We used MACE with MACE-MPA-0 to work out which biaxial strain in the (0001) plane gave TaSiC2 (P3m1) a volume per atom of 12.724 Å³, allowing 0.020 Å³ either way. Only the settings 0, +1.5, +3 and +4.5 % are admissible for the calculations.

To begin with we ran at 0 %, and the result was 12.571 Å³. Since stretching a crystal usually gives it more volume, and our value was too low, we went to +1.5 % next. It came out at 12.721 Å³. That was within the tolerance, so we stopped there.